Setting the minimum optical phonon frequency of ZnHgSeS (P3m1) by varying the biaxial strain in the (10-10) plane

Our question concerns ZnHgSeS (P3m1): which biaxial strain in the (10-10) plane yields a minimum optical phonon frequency of 32.19 cm⁻¹ within 0.40 cm⁻¹? We proceed by running r2SCAN calculations in GPAW. Calculations are available only at -4.5, -3, -1.5 and 0 %, so the answer has to be one of these settings.

A first calculation at 0 % yields 34.63 cm⁻¹.

Starting from the end of the range gave a value that was too high. That leaves settings on one side only. With -1.5 % the result is 32.05 cm⁻¹.

Since this is within the tolerance of the target value, the search is complete after two runs.